The task is to find the biaxial strain in the (0001) plane at which GaIn4As2P3 (R3m) has a volume per atom of 25.84 Å³, to within 0.09 Å³. Calculations with PBEsol, run in VASP 6.6.1, are used for this. Runs can be carried out at -2.4, -1.2, 0, +1.2 and +2.4 %, and at no other setting.

A first calculation at 0 % gives 25.44 Å³. The current value is too low, and stretching a crystal usually gives it more volume. Accordingly, +1.2 % is chosen next. It gives 25.87 Å³.

This agrees with the target of 25.84 Å³ to within the tolerance, which ends the search after two runs. By interpolation between the runs, the exact target of 25.84 Å³ would lie at about +1.12 %.